The formation energy of 10 crystals of three elements is calculated one candidate at a time, with r2SCAN in VASP 6.6.1, until one comes within 0.09 eV/atom of −0.63 eV/atom.

Earlier calculations give the following values of mean nearest-neighbour distance for the candidates.

| candidate | structure | mean nearest-neighbour distance (Å) |
|---|---|---|
| CrGeO3 | R-3 | 1.8411 |
| SrLa3Bi2 | Immm | 3.3697 |
| SrTaO3 | cubic perovskite | 2.1862 |
| Y2Mg3Sb4 | P-43m | 2.9320 |
| Pb2SbI | P3m1 | 3.1659 |
| In6FeOs | Pmn2_1 | 2.6261 |
| InFe6Si | R-3m | 2.3952 |
| Zr3TiN4 | Imma | 2.2139 |
| AlCuSe2 | R3m | 2.3628 |
| ZrPb2O4 | I4/mmm | 2.1652 |

Previous results for crystals of three elements show mean nearest-neighbour distance and formation energy rising together in most cases, those with a larger mean nearest-neighbour distance having a higher formation energy. This was used to direct the search.

The first candidate is Pb2SbI, with a calculated formation energy of −0.35 eV/atom. This result is too high, so a crystal with a smaller mean nearest-neighbour distance is taken next: In6FeOs, with 2.6261 Å. It gives 0.03 eV/atom. The calculation for In6FeOs moved the result away from the target, in contradiction to the rule of thumb. The mean nearest-neighbour distance alone does not decide the outcome, and further candidates are calculated. To lower the result, a candidate with a smaller mean nearest-neighbour distance is selected: AlCuSe2 (2.3628 Å), giving −0.66 eV/atom. This crystal is therefore the one sought.